Which of the films with (100) faces that contain nitrogen has the required ionisation energy

Among 9 films with (100) faces that contain nitrogen, we want the one whose ionisation energy lies within 0.1 eV of 5.0 eV. We calculate the ionisation energy for one candidate at a time with r2SCAN, using the unnamed code.

For each candidate we already have the mean nearest-neighbour distance from previous calculations, as listed here:

```
candidate	crystal structure	film	mean nearest-neighbour distance (Å)
Lu2Si3N4O3(100)	P-42_1m	11.4 Å	1.74
GaAlN2(100)	P-4m2	14.1 Å	1.88
Ga5AsP3N(100)	Imm2	3.8 Å	2.18
SiGeN2O(100)	P2_1	4.8 Å	1.65
YAl4N5(100)	C2/m	8.7 Å	1.96
Sc4AlN5(100)	I4/m	13.9 Å	2.10
CsCSN(100)	Pnma	4.1 Å	1.77
Hf2N2O(100)	C2/m	11.1 Å	2.08
Sc3Al2N5(100)	C2/m	13.9 Å	2.03
```

We rely on a trend seen earlier for films with (100) faces that contain nitrogen: where the mean nearest-neighbour distance is larger, the ionisation energy is mostly lower. This helps decide which candidate comes next.

The first candidate is Sc4AlN5(100), and its ionisation energy comes out at 3.8 eV.

To bring the value up toward the target, we try a smaller mean nearest-neighbour distance. GaAlN2(100), at 1.88 Å, gives 5.8 eV.

According to a straight line through the two most recent results, the target corresponds to a mean nearest-neighbour distance of about 1.97 Å. The candidate closest to this value is YAl4N5(100), with 1.96 Å, and it produces 4.9 eV.

This is close enough to the target, and the search among the candidates ends here after three runs.